**The mean nearest-neighbour distance of crystals that contain germanium and the choice of a candidate**

Among 12 crystals that contain germanium, a crystal is sought whose mean nearest-neighbour distance is 2.36 Å, within 0.04 Å. Each candidate is calculated in turn with MACE-MPA-0, using MACE 0.3.16. The following table lists the mean atomic mass of each candidate, which is already known.

| candidate | structure | mean atomic mass (u) |
|---|---|---|
| Li2TiGeO5 | P4/nmm | 23.82 |
| Co2PdPtSiGe3 | Pm | 83.17 |
| GeSn3 | I-42d | 107.19 |
| Pt8Si7Ge | Pm | 114.37 |
| PdPtSiGe | Pm | 100.55 |
| GeSiC2 | P4/mmm | 31.18 |
| NbGaGeC | P3m1 | 61.82 |
| GePb2Se3 | P3m1 | 120.66 |
| HfGeO4 | Pc | 52.52 |
| Si2Ge5Sn2Pb | C2 | 86.39 |
| MgGeSn2N4 | C2 | 48.80 |
| LaGe | Cmcm | 105.77 |

Among crystals that contain germanium, a higher mean atomic mass has in earlier results mostly gone with a larger mean nearest-neighbour distance. The search makes use of this.

Starting with MgGeSn2N4, the result is 2.03 Å.

Since the result is too low, Co2PdPtSiGe3 is chosen next for its higher mean atomic mass of 83.17 u. The result is 2.38 Å.

This crystal fulfils the requirement. No further candidates are examined.